Target: a strain normal to the plane of 0.80 % for Cu2GeSe3 (Imm2), give or take 0.07 %. The setting to find is the biaxial strain in the (010) plane. Calculations are done with r2SCAN in the unnamed plane-wave code. The available settings are -1, -0.5, +0.5 and +1 %. There are no runs at any other setting.

The first calculation, at -0.5 %, yields 0.37 %. We know that a crystal that is stretched in a plane usually gets thinner across it. With the current value too low, that points to -1 %, and the run there gives 0.75 %. That is close enough to 0.80 %, within the tolerance, so the search ends after two runs.